We search 15 crystals that contain phosphorus for a minimum optical phonon frequency of 61.4 cm⁻¹, within 3.0 cm⁻¹, with one PBEsol calculation in VASP per candidate.

Values of bulk modulus for all candidates, taken from earlier calculations, are as follows.

```
candidate,structure,bulk modulus (GPa)
Al4AsP3,R3m,83
GaInAsP,Pmm2,68
Cs3P2Cl9,P-3m1,13
ScAlP2,P-4m2,75
GaInP2,R3m,73
In4AsP3,P-4m2,64
Ga3SbP2,P3m1,69
AlGaPN,Pmm2,121
SrCa2P2,P-3m1,44
Ga2BAsP2,I-4m2,98
Ga3SbAsP,Imm2,67
CaPb2SbP,P3m1,33
Lu4Bi3P,Pm-3m,70
AlIn5P6,P-4m2,70
Ga4SbAsP2,Pmm2,70
```

Previous results for crystals that contain phosphorus link a higher bulk modulus mostly to a higher minimum optical phonon frequency, and the choice is based on this.

The search begins with ScAlP2, with a minimum optical phonon frequency of 91.7 cm⁻¹. Since the result is too high, we turn to a lower bulk modulus and take In4AsP3 (64 GPa). It gives 51.6 cm⁻¹. A straight line through the last two results puts the target at a bulk modulus of about 67 GPa. Of those left, Ga3SbAsP (67 GPa) comes nearest and gives 56.5 cm⁻¹. Being too low, the result calls for a higher bulk modulus. Lu4Bi3P, with 70 GPa, gives 23.3 cm⁻¹. Lu4Bi3P moved away from the target despite the rule of thumb, showing that the bulk modulus does not decide alone. The search continues. A higher bulk modulus should raise the result, so GaInP2 (73 GPa) is calculated next, giving 62.8 cm⁻¹. This is the crystal sought, and the search ends.